Which of 13 crystals that contain sodium has a band gap of 1.953 eV, to within 0.100 eV? To answer this, the band gap is calculated with WC in GPAW for one candidate at a time. Previous calculations supply the following values of the formation energy for the candidates.

```json
[
  {"candidate": "NaGa2TlTe4", "structure": "I422", "formation energy (eV/atom)": -0.46},
  {"candidate": "NaMgSb", "structure": "P4/nmm", "formation energy (eV/atom)": -0.53},
  {"candidate": "Ba2NaLiPd2H6", "structure": "P-3m1", "formation energy (eV/atom)": -0.47},
  {"candidate": "BaNaPdH3", "structure": "P6_3/mmc", "formation energy (eV/atom)": -0.45},
  {"candidate": "NaZn2TlF6", "structure": "Pmm2", "formation energy (eV/atom)": -2.24},
  {"candidate": "NaH", "structure": "rock salt", "formation energy (eV/atom)": -0.21},
  {"candidate": "Na4Br2O", "structure": "I4/mmm", "formation energy (eV/atom)": -1.50},
  {"candidate": "NaTaO3", "structure": "R3c", "formation energy (eV/atom)": -2.69},
  {"candidate": "Na3In", "structure": "Fm-3m", "formation energy (eV/atom)": -0.04},
  {"candidate": "K2Na2Br2O", "structure": "I4/mmm", "formation energy (eV/atom)": -1.45},
  {"candidate": "NaZnN", "structure": "half-Heusler", "formation energy (eV/atom)": 0.23},
  {"candidate": "NaSiNO", "structure": "R3m", "formation energy (eV/atom)": -0.53},
  {"candidate": "NaBe2Ge2", "structure": "P4/nmm", "formation energy (eV/atom)": 0.03}
]
```

Previous results for crystals that contain sodium indicate that the band gap is mostly smaller where the formation energy is higher. This relation informs the selection. The search begins with Na3In, whose band gap is calculated to be 0.000 eV. Since the value falls short of the target, the next candidate should have a lower formation energy. The choice falls on K2Na2Br2O (-1.45 eV/atom), which gives 1.216 eV. Drawing a straight line through the two most recent results, the target corresponds to a formation energy of approximately -2.30 eV/atom. The closest remaining candidate is NaZn2TlF6, at -2.24 eV/atom, which gives 3.689 eV. A straight line through the last two results places the target at a formation energy of about -1.69 eV/atom. Of the remaining candidates, Na4Br2O comes closest, with -1.50 eV/atom, and gives 2.014 eV. This identifies the crystal sought, and the search concludes after four runs.